The aim is to set the biaxial strain in the (001) plane so that Ta3VC4 (P2_1/m) reaches a volume per atom of 10.66 Å³, to within 0.02 Å³. Calculations with PET-OMAD-S in UPET are used for this. Calculations can be run at -2, -1, 0, +1 and +2 %, and at no other setting.

The first run is at 0 %. It gives 10.44 Å³. The current value is too low. It is known that stretching a crystal usually gives it more volume. This points towards +1 %, which gives 10.55 Å³. A straight line through the last two runs reaches the target at about +2.0 %. The nearest setting available is +2 %. It gives 10.66 Å³. The result falls within the tolerance. No further runs are needed.